For ZnS (zinc blende), the biaxial strain in the (001) plane giving a density of 4.354 g/cm³, to within 0.007 g/cm³, was sought through a series of calculations with PBEsol in Quantum ESPRESSO. The available settings were limited to -3.6, -2.4, -1.2 and 0 %, and no runs were made at other values.

At 0 %, the starting point, the result was 4.225 g/cm³. −2.4 % was tried next and gave 4.310 g/cm³. It had been chosen because the value was too low and because stretching a crystal usually lowers its density. A linear estimate from the last two runs gave about −3.6 %, and the calculation was therefore made at −3.6 %, the nearest setting, yielding 4.358 g/cm³. This lay within the tolerance, and no further settings were tried.